This search finds the pressure that gives HfSnS4 (Cmmm) a lattice parameter a of 8.409 Å, within 0.003 Å. Each run is a PBEsol calculation in SIESTA 5.4.2. No setting other than 0, 0.5, 1 and 1.5 GPa can be run.

The search starts at 0 GPa, which gives 8.450 Å. It is known that pressure usually shortens the lattice parameters. The value so far is too high, so the search continues with 0.5 GPa, which yields 8.432 Å. The linear estimate from the last two runs is about 1.14 GPa. The closest setting available is 1 GPa, which gives 8.416 Å. Still short of the target after a step in the right direction. Going on to 1.5 GPa gives 8.400 Å. No setting meets the tolerance. The results for 1 GPa and 1.5 GPa bracket the target of 8.409 Å, but neither lies within tolerance. The closest is 1 GPa, at 8.416 Å. A straight line between the two results reaches 8.409 Å at about 1.22 GPa.

The runs, in the order performed, are as follows.

| pressure (GPa) | a (Å) |
|---|---|
| 0 | 8.450 |
| 0.5 | 8.432 |
| 1 | 8.416 |
| 1.5 | 8.400 |